Adjustment of share of Ga replaced by Al to reach a specified band gap for Ga2In2SeS3 (single layer)

The share of Ga replaced by Al required for the band gap of Ga2In2SeS3 (single layer) to reach 2.677 eV, within a tolerance of 0.020 eV, is located by a series of HSE06@PBE runs in GPAW. The crystal structures had been relaxed beforehand with r2SCAN. Calculations were restricted to 0, 25, 50, 75 and 100 %.

The first run, at 75 %, gives 2.887 eV.

As this value lies above the target and the direction of change is not yet known, a second run is performed at 100 %, giving 2.980 eV.

Linear estimation based on the last two runs gives a setting of about 19 %. The run at 25 %, the closest available, results in 2.753 eV.

Proceeding further in the same direction, a calculation at 0 % is performed and gives 2.672 eV.

The target of 2.677 eV is thus met within the tolerance, and no further runs were required.